Among 12 crystals of two elements, one with a minimum direct gap of 3.35 eV, within 0.20 eV, is sought. Calculations use LDA in VASP 6.6.1, one candidate per run.

Earlier calculations provide the following mean nearest-neighbour distances for the candidates.

| candidate | mean nearest-neighbour distance (Å) |
|---|---|
| Y2O3 (P-3m1) | 2.2409 |
| ZnS (zinc blende) | 2.2978 |
| SiO2 (P3_121) | 1.6133 |
| Ag2S (Cmcm) | 2.4074 |
| Ga2Se3 (Cc) | 2.3679 |
| SiGe9 (I-4m2) | 2.4205 |
| Si3Ge (R-3m) | 2.3561 |
| BeSe (zinc blende) | 2.2054 |
| Si2Ge (Imma) | 2.3595 |
| HfS2 (P4_2/nmc) | 2.4959 |
| GeC (R3m) | 1.9757 |
| B4C (R-3m) | 1.6034 |

Earlier results for crystals of two elements mostly pair a larger mean nearest-neighbour distance with a smaller minimum direct gap. The next candidate is chosen on that basis.

First run: HfS2, giving 0.49 eV. To raise the value, GeC (mean nearest-neighbour distance 1.9757 Å, so smaller) is tried: 3.26 eV. This is close enough to 3.35 eV. The crystal sought has been found after two runs.